# Sc (hcp): finding the thickness of a film with (0001) faces for a given density of states near the Fermi level

Which thickness of a film with (0001) faces gives Sc (hcp) a density of states near the Fermi level of 2.27 states/eV per atom, within 0.03 states/eV per atom? Runs with PBEsol in VASP 6.6.1 settle this. We may carry out runs at 5.1, 10.2, 15.3 and 20.3 Å and at no intermediate or additional settings.

A first calculation at 15.3 Å yields 2.40 states/eV per atom. The result is too high. To find the direction a second run is needed: at 5.1 Å it gives 2.94 states/eV per atom. Wrong direction. The next run is on the other side, at 20.3 Å, and gives 2.27 states/eV per atom. This is within the tolerance of the target, so the search ends here.